### Searching crystals of space group Cm for a target Young's modulus

The search covers 11 crystals of space group Cm, looking for a Young's modulus of 101.2 GPa with a tolerance of 6.0 GPa. Each candidate is calculated separately with PET-OMAD-S+D3(BJ) in UPET 0.3.1.

Earlier calculations give the mean nearest-neighbour distance of each candidate, listed in the table below.

```
candidate   mean nearest-neighbour distance (Å)
Mo5Te3Se7                                 2.539
AlGaInN3                                  1.932
W5Se4S6                                   2.417
AlGaInAs3                                 2.456
AlGaIn3As5                                2.486
W4Te3Se5                                  2.561
Si5PbC6                                   1.894
WMoO4                                     2.013
AlGaInP3                                  2.366
AlGaInSb3                                 2.647
WMoTe2S2                                  2.494
```

Within crystals of space group Cm, those with a larger mean nearest-neighbour distance have mostly shown a lower Young's modulus in earlier results, and the selection follows this rule.

The search opens with AlGaInN3, at 210.5 GPa.

The next candidate, AlGaInP3, has a larger mean nearest-neighbour distance of 2.366 Å, chosen because the last result was too high. Its result is 96.6 GPa.

The search therefore ends here, with this crystal as the one sought.